A survey of crystals of space group R3m in search of a wanted minimum optical phonon frequency

The question here is which of 9 crystals of space group R3m has a minimum optical phonon frequency of 36 cm⁻¹, within 2 cm⁻¹. The minimum optical phonon frequency is calculated with PET-OMat-S in UPET 0.3.1, one candidate at a time.

Earlier calculations give the bulk modulus for every candidate, as listed in the following table.

| candidate | bulk modulus (GPa) |
|---|---|
| Si4Pb | 62.40 |
| Mn2CoAuSb2 | 95.50 |
| Ga5Sb2P3 | 57.07 |
| LiInTe2 | 20.40 |
| Ga2CS | 80.77 |
| Ga7P5N2 | 84.84 |
| In7As6P | 49.41 |
| AlGa4P3N2 | 96.05 |
| ZnSiAsP | 67.80 |

For crystals of space group R3m, a higher bulk modulus mostly goes with a higher minimum optical phonon frequency, as earlier results show. We use this to choose among the candidates. A first calculation for LiInTe2 yields a minimum optical phonon frequency of 21 cm⁻¹. Since the result is too low, we move to Ga5Sb2P3, whose bulk modulus of 57.07 GPa is higher. Its result is 35 cm⁻¹. It matches the target of 36 cm⁻¹, and the search stops with this crystal.